I looked for the pressure that brings the lattice parameter a of GaInO3 (P6_3/mmc) to 3.319 Å, within 0.002 Å, using PBEsol in VASP and trying one setting after another. The settings open to us are 0, 1.5, 3 and 6 GPa, and no other values can be run.

At 0 GPa, the first calculation came out at 3.329 Å. The value so far was too high, and since pressure usually shortens the lattice parameters, the next setting had to lie on the side that corrects this. I chose 1.5 GPa, which gave 3.320 Å. Since this lies within the tolerance, the search was complete after two runs.